Here the target is a volume per atom of 11.747 Å³ for Mn5Ir2Mo (Amm2), within 0.020 Å³, and the quantity we vary is the biaxial strain in the (010) plane. Calculations are done with PBEsol in VASP 6.6.1. Keep in mind that calculations are available only at -1.6, -0.8, 0, +0.8 and +1.6 %, so the answer has to be one of these settings.

At 0 %, the first calculation yields 11.968 Å³.

So far the result is too high. Recall that stretching a crystal usually gives it more volume. Following that, we try -0.8 % next and obtain 11.856 Å³.

From the last two runs, a linear estimate gives roughly -1.58 %. The closest available choice is -1.6 %, where we find 11.750 Å³.

The target is met within the tolerance, and the search is complete.